### Screening crystals with the wurtzite structure by elastic constant C44

We set out to find which of 10 crystals with the wurtzite structure has an elastic constant C44 of 33 GPa, within 2 GPa, calculating the elastic constant C44 with MACE-MPA-0+D3(BJ) in MACE for one candidate at a time. As a starting point, the mean nearest-neighbour distance of each candidate, obtained in earlier calculations, is given in the table below.

| candidate | mean nearest-neighbour distance (Å) |
|---|---|
| InN | 2.17 |
| LiCl | 2.36 |
| AgH | 1.92 |
| InAs | 2.65 |
| AlN | 1.89 |
| InSb | 2.82 |
| CdS | 2.54 |
| GaP | 2.36 |
| HgSe | 2.68 |
| InP | 2.56 |

For crystals with the wurtzite structure, previous results indicate that the elastic constant C44 tends to be lower where the mean nearest-neighbour distance is larger, and the choice of the next candidate followed this trend.

A first calculation, for InSb, yielded an elastic constant C44 of 16 GPa.

With the value below the target, we moved to InAs, whose mean nearest-neighbour distance of 2.65 Å is smaller, and found 19 GPa.

This is too low, so we turned next to a crystal with a smaller mean nearest-neighbour distance, namely CdS, whose mean nearest-neighbour distance is 2.54 Å. It gave 10 GPa.

The result for CdS moved away from the target, contrary to the rule of thumb, so the mean nearest-neighbour distance is evidently not all that counts. We continued the search from there. Since the value lay below the target, the next candidate was GaP, which has a smaller mean nearest-neighbour distance of 2.36 Å, and its calculation returned 34 GPa.

The search therefore stopped with this crystal as the one being looked for.